Setting the lattice parameter a of NbB2 (P6/mmm) through the pressure

Target: a lattice parameter a of 3.102 Å for NbB2 (P6/mmm), within 0.001 Å. The setting varied is pressure, and each run is carried out with SevenNet-l3i5 in SevenNet 0.13.0. No intermediate settings are available, as runs are limited to 0, 2, 4 and 6 GPa.

The first run, at 4 GPa, gives 3.109 Å. At this point the result is too high. It is known that pressure usually shortens the lattice parameters, so the search moves to 6 GPa, obtaining 3.103 Å. This meets the target of 3.102 Å within the tolerance, which concludes the search.